## Picking a crystal from crystals of space group C2/m by its formation energy

Among 10 crystals of space group C2/m, we look for one with a formation energy of -0.53 eV/atom, to within 0.05 eV/atom. Calculations use PET-OMAD-S in UPET 0.3.1, one candidate per run.

The mean atomic mass of each candidate is already known and listed below:

| candidate | mean atomic mass (u) |
|---|---|
| Ta2CN | 96.98 |
| Hf4ZnGa6Ag | 108.80 |
| Ti5Nb2N7 | 37.37 |
| Ge5Sn2Se7 | 82.38 |
| W2Mo3 | 131.11 |
| Sr2CaMgCu4P4 | 51.48 |
| Ti4Mo3N7 | 41.24 |
| Hf2W5N7 | 98.16 |
| Na4AlAgSn2 | 58.03 |
| CaLaCu4Ge4 | 72.37 |

Earlier results for crystals of space group C2/m show that those with a higher mean atomic mass mostly have a higher formation energy. We use this to guide the choice.

The calculation for Ti4Mo3N7, our first candidate, gives a formation energy of -1.29 eV/atom. Because the result is too low, Ge5Sn2Se7 is calculated next. Its mean atomic mass of 82.38 u is higher, and it yields -0.29 eV/atom. The linear estimate from the last two results points to a mean atomic mass near 72.51 u. The nearest remaining crystal is CaLaCu4Ge4 (72.37 u), which gives -0.50 eV/atom. The result is close enough to -0.53 eV/atom, so we have found the crystal we were after.